**Setting the density of Ti2Mo2Te7Se (P3m1) by biaxial strain in the (0001) plane**

This section determines the biaxial strain in the (0001) plane at which Ti2Mo2Te7Se (P3m1) has a density of 6.888 g/cm³, within 0.009 g/cm³, using rev-vdW-DF2 in Quantum ESPRESSO. Only the following settings are available for the runs: -2.4, -1.6, -0.8 and 0 %.

Starting at 0 %, the calculation yields 6.782 g/cm³. So far the value is too low. Since stretching a crystal usually lowers its density, the next setting lies on the side that corrects this, and -0.8 % gives 6.834 g/cm³. Drawing a straight line through the last two results puts the target near -1.63 %, so the next run is at -1.6 %. It gives 6.892 g/cm³. With this, the search is complete after three runs.